## InN (zinc blende): setting the mean nearest-neighbour distance by varying the thickness of a film with (110) faces

The aim is to find the thickness of a film with (110) faces that brings the mean nearest-neighbour distance of InN (zinc blende) to 2.156 Å, with a tolerance of 0.004 Å. Runs were done with PBE in VASP 6.6.1. The available settings are limited to 3.6, 7.1, 10.7 and 14.3 Å.

The first run, at 7.1 Å, gives 2.129 Å. Too low a value is obtained. To find the direction, a further run was made at 14.3 Å, with a result of 2.156 Å. The target of 2.156 Å is thus met within tolerance, and the search stops here.